**A search among strontium-doped crystals for a given change in volume per atom**

The search covers 11 strontium-doped crystals, with a target change in volume per atom of 0.67 % and a tolerance of 0.09 %. The change in volume per atom of one candidate at a time is calculated with r2SCAN in the unnamed code. Earlier calculations give the following values of distance to the site's neighbours for the candidates.

<table>
<tr><th>candidate</th><th>crystal structure</th><th>defect</th><th>mean distance to neighbours (Å)</th></tr>
<tr><td>BaCuSi2P3</td><td>P2_1/m</td><td>Sr-doped, cell of 42 atoms</td><td>3.358</td></tr>
<tr><td>ThCu2Si2</td><td>I4/mmm</td><td>Sr-doped, cell of 25 atoms</td><td>3.183</td></tr>
<tr><td>LaYO3</td><td>P-3m1</td><td>Sr-doped, cell of 30 atoms</td><td>2.687</td></tr>
<tr><td>BaYAgTe3</td><td>Cmcm</td><td>Sr-doped, cell of 36 atoms</td><td>3.667</td></tr>
<tr><td>RbIn2Au4</td><td>I4/mcm</td><td>Sr-doped, cell of 28 atoms</td><td>3.326</td></tr>
<tr><td>LaNiO3</td><td>R-3c</td><td>Sr-doped, cell of 40 atoms</td><td>2.675</td></tr>
<tr><td>ThPt2</td><td>cubic Laves</td><td>Sr-doped, cell of 24 atoms</td><td>3.275</td></tr>
<tr><td>BaAgBi</td><td>P6_3/mmc</td><td>Sr-doped, cell of 24 atoms</td><td>3.658</td></tr>
<tr><td>Ba2ZrO4</td><td>I4/mmm</td><td>Sr-doped, cell of 35 atoms</td><td>2.828</td></tr>
<tr><td>MoP</td><td>WC type</td><td>Sr-doped, cell of 36 atoms</td><td>2.659</td></tr>
<tr><td>K4ZnP2</td><td>R-3m</td><td>Sr-doped, cell of 28 atoms</td><td>3.623</td></tr>
</table>

The choice of candidates follows a trend seen in earlier results for strontium-doped crystals, where a larger distance to the site's neighbours mostly goes with a smaller change in volume per atom.

The first candidate is Sr-doped K4ZnP2, with a calculated change in volume per atom of -1.15 %.

The value lies below the target, so Sr-doped ThCu2Si2, whose distance to the site's neighbours is smaller at 3.183 Å, is calculated next. It gives 0.65 %.

The search ends here, since this crystal meets the target within the tolerance.